# Tuning the band gap of GeTe (R3m) by biaxial strain in the (0001) plane

To establish the biaxial strain in the (0001) plane that gives GeTe (R3m) a band gap of 0.548 eV, within 0.006 eV, a series of PBE calculations is run in GPAW. Calculations are available only at 0, +0.75, +1.5 and +2.25 %.

The search begins at +1.5 %, where the result is 0.640 eV. This is above the target. As a single run does not show which direction to take, a second run is made at +0.75 %. It gives 0.597 eV. On a linear estimate from the last two points, the target would be met at about −0.10 %. A run at 0 %, the nearest setting available, gives 0.552 eV. This satisfies the tolerance. The search therefore ends, having required three runs in total.